### Picking a crystal by its formation energy from among crystals that contain gallium

My aim was a crystal with a formation energy of -0.3033 eV/atom, within 0.0300 eV/atom, chosen from 13 crystals that contain gallium. I calculated each candidate's formation energy in turn with r2SCAN in VASP 6.6.1.

The table below lists the mean nearest-neighbour distance for every candidate, taken from earlier calculations.

```
candidate    structure  mean nearest-neighbour distance (Å)
Ga7Ge5              Cm                               2.6373
Al2GaBi3          Imm2                               2.7517
AlGaIn2Sb4          Pm                               2.7076
GaAgO2            P3m1                               2.0367
Ga5InAs6          P3m1                               2.4628
GaInCu2S4        I-42m                               2.3234
Ga4As3P             Cm                               2.4096
Al3GaSb3As          Pm                               2.5710
GaAgTe2           P3m1                               2.7574
AlGaSbP           P3m1                               2.4452
GaInCdS4          P222                               2.3563
Al3Ga3As2P4       Pmm2                               2.3849
GaIn2Sb3          P3m1                               2.7490
```

In earlier results for crystals that contain gallium, a larger mean nearest-neighbour distance is mostly paired with a higher formation energy. I used that pattern to decide which candidate to try.

The first candidate is Ga4As3P, and its formation energy comes out as -0.4563 eV/atom.

That is too low, so next comes a crystal with a larger mean nearest-neighbour distance: Ga5InAs6, with 2.4628 Å. It gives -0.4273 eV/atom.

Drawing a straight line through the last two results, I expect the target near a mean nearest-neighbour distance of 2.6903 Å. The closest candidate left is AlGaIn2Sb4, at 2.7076 Å, which gives -0.2188 eV/atom.

A straight line through the last two results puts the target at a mean nearest-neighbour distance of about 2.6084 Å. Of the remaining candidates, Ga7Ge5 comes nearest (2.6373 Å), and it gives 0.2130 eV/atom.

That step with Ga7Ge5 took me further from the target, which shows that the mean nearest-neighbour distance is not everything. The search goes on. Since the value is too high, I chose Al3GaSb3As, with a mean nearest-neighbour distance of 2.5710 Å, which is smaller. The result is -0.2989 eV/atom.

With this, the search is over: this crystal is the one I was after.